### Finding the biaxial strain in the (001) plane at which Fe2CoRh (Cmcm) has the desired volume per atom

Runs with PET-OMat-S in UPET were used to locate the biaxial strain in the (001) plane at which the volume per atom of Fe2CoRh (Cmcm) equals 13.003 Å³ to within 0.030 Å³. Calculations can only be done at -1.5, 0, +1.5 and +3 %.

Starting at 0 %, the result is 12.602 Å³. So far the value is too low. The next setting follows from the fact that stretching a crystal usually gives it more volume, which points to +1.5 %. Its result is 12.818 Å³. A linear estimate from the last two points puts the target near +2.8 %. The closest setting that can be run is +3 %, and it gives 13.019 Å³. That is within the tolerance, so the search stops here.

The runs from the description above, listed in the order they were done:

| strain (%) | volume per atom (Å³) |
|---|---|
| 0 | 12.602 |
| 1.5 | 12.818 |
| 3 | 13.019 |